## Screening crystals of space group Pm for a target density

Among 11 crystals of space group Pm, one with a density of 7.92 g/cm³ ± 0.20 g/cm³ is sought. Each candidate is calculated in turn, using SevenNet-l3i5 in SevenNet.

The mean atomic mass of each candidate is already known:

| candidate | mean atomic mass (u) |
|---|---|
| MgZn7O8 | 38 |
| CoNiPd2Si4 | 55 |
| ScAl3O6 | 22 |
| Co2Ru2Si3Ge | 60 |
| TiTaNb2O8 | 45 |
| Ni3PtGe4 | 83 |
| YSc4Al3N8 | 29 |
| Ti3MoSi4 | 44 |
| AlGa2In5Sb5P3 | 90 |
| Ti4Nb2C3N3 | 38 |
| NiPd3Pt2Si3 | 95 |

Guide for the choice: in earlier results on crystals of space group Pm, those with a higher mean atomic mass mostly had a higher density.

1. Starting with Ti4Nb2C3N3, the calculation gives 6.07 g/cm³.
2. That is too low. Next comes a crystal with a higher mean atomic mass: CoNiPd2Si4, at 55 u. It gives 6.76 g/cm³.
3. From a straight line through the last two points, the target corresponds to a mean atomic mass of about 84 u. Ni3PtGe4, at 83 u, comes nearest among those left and yields 9.50 g/cm³.
4. A straight line through the last two results puts the target at a mean atomic mass of about 67 u. Nearest among those left: Co2Ru2Si3Ge (60 u), giving 7.53 g/cm³.

In total, four runs were made. The wanted mean atomic mass was expected between 60 u and 83 u, judging by the results and the rule that directed the search. The untried candidates all lie outside this range. The closest result belongs to Co2Ru2Si3Ge: 7.53 g/cm³.